A search of crystals of space group Cm that contain oxygen for a specified effective electron mass

We sought, among 10 crystals of space group Cm that contain oxygen, a crystal with an effective electron mass of 0.521 mₑ to within 0.080 mₑ. Candidates were calculated one after another with r2SCAN using VASP. The crystal structures had previously been relaxed with PBE.

Earlier calculations provide the band gap for all candidates, as summarised below.

| candidate | band gap (eV) |
|---|---|
| Na2LiC3N3O3 | 5.0 |
| MgGeO3 | 0.5 |
| Sc2SiGeO7 | 4.9 |
| ZrHfGe2O8 | 3.3 |
| Lu3GaO6 | 3.5 |
| LuGa3O6 | 2.9 |
| MgZnCd4O6 | 0.6 |
| HfIn2GeO7 | 3.0 |
| NaLi2C3N3O3 | 5.1 |
| Ta2O5 | 3.5 |

Earlier results for crystals of space group Cm that contain oxygen show that those with a larger band gap mostly have a larger effective electron mass. This trend was used to guide the choice among the candidates.

For Sc2SiGeO7, the first candidate, the calculation yields 2.268 mₑ.

To lower the result, we selected a crystal with a smaller band gap: MgZnCd4O6, at 0.6 eV. Its calculation yields 0.141 mₑ.

As the result falls short of the target, we turned to a crystal with a larger band gap, namely LuGa3O6 (2.9 eV), which yields 0.313 mₑ.

Since the result is too low, ZrHfGe2O8, whose band gap is larger at 3.3 eV, was calculated next, giving 0.555 mₑ.

This agrees with the target of 0.521 mₑ within the tolerance, so this crystal is the one sought, identified after four runs.